For Si (P6_3/mmc), the pressure is sought at which the band gap equals 0.815 eV to within 0.008 eV. The calculations employ HSE06 and were run in Quantum ESPRESSO. All calculations start from structures that had previously been relaxed with PBEsol. The available settings are limited to 0, 2, 4 and 8 GPa, and calculations at intermediate values are not possible.

The initial run was made at 0 GPa and produced 0.984 eV. The first run used the setting at one end of the range, and its value came out too high. That leaves only the settings on one side, so 4 GPa is tried next. It gives 0.899 eV. A linear estimate from the last two results places the target at about 8.0 GPa. The run was made at 8 GPa, the closest setting available, and yielded 0.819 eV. This value agrees with the target of 0.815 eV within the tolerance, and the search ends here.